Selection from crystals of space group P3m1 that contain copper by degree of spin polarisation near the Fermi level

To identify which of 16 crystals of space group P3m1 that contain copper reaches a degree of spin polarisation near the Fermi level of 65 % within 2 %, the degree of spin polarisation near the Fermi level is calculated candidate by candidate with PBEsol as implemented in GPAW 26.7.0.

The following table lists the candidates together with their volume per atom, taken from earlier calculations.

| candidate | volume per atom (Å³) |
|---|---|
| CoCuRhIr | 12.7 |
| CoNiCu | 10.8 |
| CoCuAgIr | 13.4 |
| Cu2PtRh | 13.2 |
| AlCoCuIr | 12.6 |
| MgZn2CuO4 | 11.7 |
| NiCu | 10.9 |
| Co3Cu4Pt | 11.7 |
| CoCuAgBi | 17.5 |
| CoNiCuIr | 12.0 |
| Co5Ni2Cu | 10.6 |
| Co5CuPt2 | 12.1 |
| Co5CuAg2 | 12.3 |
| CoNiCu2 | 10.9 |
| NiCuPt | 12.6 |
| CoCuPt | 12.6 |

Among crystals of space group P3m1 that contain copper, a larger volume per atom has been found in earlier results to go mostly with a lower degree of spin polarisation near the Fermi level, and the selection was guided accordingly.

For CoCuAgBi, the first crystal calculated, the degree of spin polarisation near the Fermi level comes out as 36 %.

The result lies below the target. Accordingly, CoCuAgIr, whose volume per atom of 13.4 Å³ is smaller, is calculated next and gives 25 %.

Against the expected trend, CoCuAgIr gives a value further from the target. Evidently the volume per atom is not the sole factor, and further candidates are examined. To raise the result, a crystal with a smaller volume per atom is selected: CoNiCu (10.8 Å³). Its calculation yields 66 %.

This crystal is therefore the one that was sought, and the search was concluded after three runs.